### Crystals that contain caesium and their minimum direct gaps: finding the one we needed

The search ran over 14 crystals that contain caesium, looking for a minimum direct gap of 4.8 eV within 0.2 eV. Candidates were calculated one after another with HSE03 in VASP 6.6.1. The structures we used had already been relaxed with PBE, a different method from the one used here. We already had the mean atomic mass for each candidate, as the table below shows.

```
candidate            mean atomic mass (u)
Cs3Br2F (P-6m2)                     96.26
CsTi2BiO6 (P4/mmm)                  53.36
Cs3Sb (Fm-3m)                      130.12
Cs2GePbCl6 (P4/mmm)                 75.84
Cs2GePbBr6 (P4/mmm)                102.51
Cs2AlCuCl6 (Fm-3m)                  56.90
Cs2LaAgCl6 (Fm-3m)                  72.53
Cs3IBr2 (P-6m2)                    114.24
Cs2GePbI6 (P4/mmm)                 130.71
Cs2RbLaCl6 (Fm-3m)                  70.29
Cs2LiLuCl6 (Fm-3m)                  66.04
Cs5ICl4 (P4/mmm)                    93.33
Cs2LiYCl6 (Fm-3m)                   57.44
Cs2NaLaCl6 (Fm-3m)                  64.04
```

We relied on a trend from earlier results for crystals that contain caesium: a higher mean atomic mass mostly came with a smaller minimum direct gap. Our first calculation was for Cs2RbLaCl6 and gave a minimum direct gap of 5.9 eV. It was too high, so we went for a crystal with a higher mean atomic mass. That was Cs5ICl4, at 93.33 u, and it came out at 4.8 eV. So this was the crystal we had been looking for.